**Locating a crystal with a chosen electron affinity among films that contain zinc**

This protocol describes a search through 8 films that contain zinc for an electron affinity of 4.976 eV, within 0.070 eV. The candidates are calculated one by one with the unnamed code at the PBEsol level. For each candidate, the band gap is known from previous calculations, as listed here.

```
candidate,crystal structure,film,band gap (eV)
ZnO(10-10),wurtzite,11.2 Å,0.875
Zn4CdTe4Se(100),Imm2,4.3 Å,2.281
ZnCd2Hg3Te3S3(010),Cm,19.5 Å,0.169
SrZn2Sb2(11-20),P-3m1,4.5 Å,1.213
Mg4ZnO5(100),C2/m,17.2 Å,0.282
MgZnO2(10-10),R-3m,5.2 Å,0.701
ZnBeTe2(110),I-42d,8.3 Å,1.901
ZnHg4Te4Se(11-20),R3m,4.5 Å,1.389
```

Earlier results for films that contain zinc show that those with a larger band gap mostly have a smaller electron affinity. This guides the choice of the next candidate. We start with ZnHg4Te4Se(11-20) and obtain an electron affinity of 3.748 eV. Since we are below the target, we move to a smaller band gap. Mg4ZnO5(100), at 0.282 eV, gives 4.014 eV. Too low. The next candidate should have a smaller band gap, so we take ZnCd2Hg3Te3S3(010), whose band gap is 0.169 eV. Result: 5.007 eV. That meets the target of 4.976 eV, so the search stops with this crystal.